A target band gap among crystals that contain aluminium

The search covers 10 crystals that contain aluminium and seeks a band gap of 0.66 eV, within 0.05 eV. The band gap of each candidate is calculated separately with PBE+D3 in Quantum ESPRESSO. The geometries had been optimized with LDA prior to the calculations reported here.

The mean atomic mass of each candidate is already known and is listed below.

| candidate | mean atomic mass (u) |
|---|---|
| Al2InAs3 (P3m1) | 65.59 |
| Al3Ga3As5P (P3m1) | 57.97 |
| AlIn4Sb2P3 (Cm) | 82.27 |
| Al3In3As5P (P3m1) | 69.25 |
| Al2InSb3 (P3m1) | 89.01 |
| AlIn4SbAsP3 (Pm) | 77.59 |
| Al3Sb3As5P (P3m1) | 70.98 |
| AlB5N6 (Cm) | 13.76 |
| AlIn4As2P3 (Cm) | 72.90 |
| Al2InP3 (P3m1) | 43.62 |

Within crystals that contain aluminium, earlier results link a higher mean atomic mass to a smaller value of band gap in most cases. The candidates are chosen accordingly.

The calculation for Al3Sb3As5P, taken first, yields 0.00 eV. To raise the value, the next candidate is Al3Ga3As5P, with a lower mean atomic mass of 57.97 u. Its result is 1.19 eV. A straight line through the previous two results reaches the target at a mean atomic mass of about 63.76 u. Calculating Al2InAs3, the closest remaining candidate at 65.59 u, gives 0.98 eV. Because the result is too high, Al3In3As5P is calculated next. Its mean atomic mass of 69.25 u is higher, and it yields 0.65 eV. This crystal matches the target 0.66 eV, so the search stops here after four runs.